Finding the biaxial strain in the (001) plane that gives Si7Sn2C (Cm) a chosen strain normal to the plane

We want to know the biaxial strain in the (001) plane at which Si7Sn2C (Cm) has a strain normal to the plane of 0.8 %, to within 0.1 %. The runs below were done with GFN1-xTB in tblite. Calculations are available only at the following settings: -2.4, -1.2, +1.2 and +2.4 %.

At −2.4 %, the first run gives 1.9 %. The value so far is too high. Since a crystal that is stretched in a plane usually gets thinner across it, the next run moves to −1.2 %, which gives 0.9 %. This is within the tolerance, so the search stops here.